Which of 10 crystals of space group P-43m has a minimum direct gap of 1.594 eV, within 0.090 eV? The minimum direct gap is calculated for one candidate at a time, with TPSS in VASP. The volume per atom of each candidate is known from earlier calculations and is listed below.

| candidate | volume per atom (Å³) |
|---|---|
| AlB3P4 | 13.9 |
| TaCu3S4 | 21.2 |
| AlB3N4 | 7.1 |
| AlB3As4 | 16.2 |
| Mg4HfN4 | 13.2 |
| Al4SbAs3 | 24.8 |
| Si7Ge | 20.6 |
| NbCu3S4 | 21.1 |
| Si7Sn | 21.9 |
| SiSn3C4 | 14.7 |

For crystals of space group P-43m, earlier results suggest that the volume per atom and the minimum direct gap tend to move in opposite directions. Candidates with a larger volume per atom are therefore expected to have a smaller minimum direct gap.

We start with Si7Sn, which gives 0.233 eV.

Too low. A smaller volume per atom should help, so SiSn3C4 (14.7 Å³) comes next and yields 1.630 eV.

This crystal meets the target within the tolerance, which ends the search after two runs.